The task is to find which of 11 crystals of two elements has a Fermi velocity of 2.48 ×10⁵ m/s, within 0.10 ×10⁵ m/s. The Fermi velocity is calculated for one candidate at a time, with BLYP in Quantum ESPRESSO. Before these calculations, the structures were relaxed with PBEsol, which is not the method used for the values themselves.

For each candidate, the mean atomic mass is known in advance, as the following table shows.

| candidate | structure | mean atomic mass (u) |
|---|---|---|
| FeNi | P4/mmm | 57.27 |
| Fe2Pd | I4/mmm | 72.70 |
| CuO | P4_2/mmc | 39.77 |
| Pb3C | P-4m2 | 158.40 |
| FeCo | CsCl type | 57.39 |
| CuS | P4_2/mmc | 47.80 |
| TaW2 | Fmmm | 182.88 |
| CoRu | R-3m | 80.00 |
| Co3Cu | P-6m2 | 60.09 |
| TiS | NiAs type | 39.96 |
| VN | WC type | 32.47 |

Since earlier results for crystals of two elements show that a higher mean atomic mass mostly comes with a higher Fermi velocity, we choose the next candidate with this in mind. We start with Co3Cu and obtain a Fermi velocity of 2.89 ×10⁵ m/s. The value is too high. A lower mean atomic mass should help, so we take CuS, whose mean atomic mass is 47.80 u, and obtain 6.31 ×10⁵ m/s. This goes against the rule of thumb, since CuS lands further from the target. Other things than the mean atomic mass matter too, and the search carries on. Since the result is above the target, we turn to a crystal with a lower mean atomic mass, namely VN (32.47 u). It gives 2.48 ×10⁵ m/s. We have therefore found the crystal in question and can stop here.